On the biaxial strain in the (100) plane required for a prescribed minimum direct gap of Mo4Te3S5 (Cm)

We determine the biaxial strain in the (100) plane at which the minimum direct gap of Mo4Te3S5 (Cm) reaches 1.06 eV to within 0.01 eV, using GLLB-SC calculations performed with GPAW. Structural relaxation preceded the present calculations and was carried out with PBE+D3(BJ). In the present work, only the settings -1.5, -1, -0.5 and 0 % were accessible to calculation.

We begin at -1 %, which gives 1.12 eV. The result exceeds the target. As the direction of the dependence is not yet known, a further run at -0.5 % is performed, yielding 1.15 eV.

The direction proved wrong. A run at -1.5 %, on the opposite side, gives 1.07 eV. The target is thus met at -1.5 %, where the value is 1.07 eV. In total, three runs were needed.